Using r2SCAN in VASP 6.6.1, we look for the share of As replaced by Sb that brings the lattice parameter c of CdSiAs2 (I-42d) to 11.373 Å, within 0.060 Å. Keep in mind, though, that runs are possible at 0, 25, 50, 75 and 100 % and nowhere in between.

First we try 75 %. That gives 11.773 Å. That's above the target. Since one run can't tell us the direction, we add a run at 100 %, which gives 12.067 Å. Following a straight line through the last two results lands us near 41 %. Running at the closest setting, 50 %, we get 11.507 Å. That moved the right way but not far enough, so we go further, to 0 %, and get 10.942 Å. With the target bracketed by 0 % and 50 %, 25 % is the natural next setting. It gives 11.206 Å. Here the search ends without a setting that works. The target of 11.373 Å lies between the results for 25 % and 50 %, which are neighbours among the available settings, but neither result is within the tolerance. The closer of the two is 50 %, with 11.507 Å, and a straight line between the two results would reach the target at about 39 %.